### Memo: defect formation energy requirement and candidate selection among point defects in crystals that contain titanium

This memo reports a search among 10 point defects in crystals that contain titanium for one with a defect formation energy of 0.76 eV, to within 0.10 eV. Candidates are calculated one after another with PBE using VASP 6.6.1. Earlier calculations give the maximum shift of a host atom for every candidate, as listed below.

<table>
<tr><th>candidate</th><th>crystal structure</th><th>defect</th><th>max. shift of a host atom (Å)</th></tr>
<tr><td>TiMoN2</td><td>P-6m2</td><td>Mo vacancy, cell of 35 atoms</td><td>0.3</td></tr>
<tr><td>ZrTi2Pb3O9</td><td>Pmm2</td><td>O vacancy (site 2 of 6), cell of 29 atoms</td><td>0.3</td></tr>
<tr><td>Ti2TaNbRu4</td><td>P4/mmm</td><td>Nb vacancy, cell of 31 atoms</td><td>0.1</td></tr>
<tr><td>Ti2AlGa</td><td>Cmmm</td><td>Ga vacancy, cell of 31 atoms</td><td>0.0</td></tr>
<tr><td>Ti3CN2</td><td>P-3m1</td><td>N vacancy, cell of 23 atoms</td><td>0.1</td></tr>
<tr><td>TiN</td><td>rock salt</td><td>H interstitial, cell of 33 atoms</td><td>0.2</td></tr>
<tr><td>Ti4Si3Ge</td><td>Fmmm</td><td>Ge vacancy, cell of 31 atoms</td><td>0.1</td></tr>
<tr><td>HfTi2N3</td><td>P-3m1</td><td>N vacancy (next to 6 Ti), cell of 23 atoms</td><td>0.1</td></tr>
<tr><td>HfTi5C3N3</td><td>Pm</td><td>N-on-C antisite (site 2 of 3), cell of 24 atoms</td><td>0.0</td></tr>
<tr><td>TiAlNi6</td><td>P4/mmm</td><td>Ti-on-Al antisite, cell of 32 atoms</td><td>0.0</td></tr>
</table>

As earlier results for point defects in crystals that contain titanium show, a larger maximum shift of a host atom usually means a higher defect formation energy. Candidates are chosen with this in mind.

1. A first calculation for the Mo vacancy in TiMoN2 returns 2.74 eV.
2. With the result too high, the search moves to the H interstitial in TiN, whose maximum shift of a host atom is 0.2 Å, a smaller value. It yields 2.40 eV.
3. Too high. Moving to a smaller maximum shift of a host atom, the next candidate is the Nb vacancy in Ti2TaNbRu4 (0.1 Å), which gives 0.70 eV.

This is the crystal the search was looking for, so it ends here.